At which pressure does Bi (R-3m) reach a lattice parameter a of 4.5038 Å, within 0.0040 Å? This is determined by calculations with r2SCAN in VASP. No runs are provided outside the set 0, 1, 2 and 4 GPa.

Run 1: 0 GPa, result 4.5400 Å. 1 GPa is chosen next. The value so far is too high, and pressure usually shortens the lattice parameters. The run with 1 GPa gives 4.5225 Å.

A linear estimate based on the last two runs gives 2.1 GPa. The closest available setting is 2 GPa. It yields 4.5041 Å. That lies within the tolerance, so no further runs are made.